### Pt2Ru2Si3Ge (Pm): finding the biaxial strain in the (001) plane that gives a chosen mean nearest-neighbour distance

The task is to find the biaxial strain in the (001) plane that gives Pt2Ru2Si3Ge (Pm) a mean nearest-neighbour distance of 2.434 Å, to within 0.002 Å. The mean nearest-neighbour distance is calculated with PBEsol in SIESTA. Runs are possible at -3, -1.5, 0, +1.5 and +3 % and at no other setting.

At +1.5 %, the calculation yields 2.444 Å.
The current value is too high. Since stretching a crystal usually moves its atoms apart, the setting should move accordingly. The next run uses 0 %. Its value is 2.433 Å.
The tolerance is satisfied. The search therefore ends.
Interpolation puts the setting for exactly 2.434 Å at about +0.14 %.